The strain normal to the plane of Si3Ge3SnC (Cm) as a function of biaxial strain in the (010) plane: locating the target

The question for Si3Ge3SnC (Cm) is at which biaxial strain in the (010) plane its strain normal to the plane reaches 0.7 %, within 0.1 %. We are answering it with PET-OMAD-S calculations in UPET. Only -1.5, -0.75, +0.75 and +1.5 % are open to us as settings for the runs.

At +1.5 %, the starting point, the result is −1.3 %. Our current value is too low, and a crystal that is stretched in a plane usually gets thinner across it. That tells us which side to search, so the next setting was −0.75 %, giving 0.7 %. This meets the target of 0.7 % within the tolerance, and the search is finished.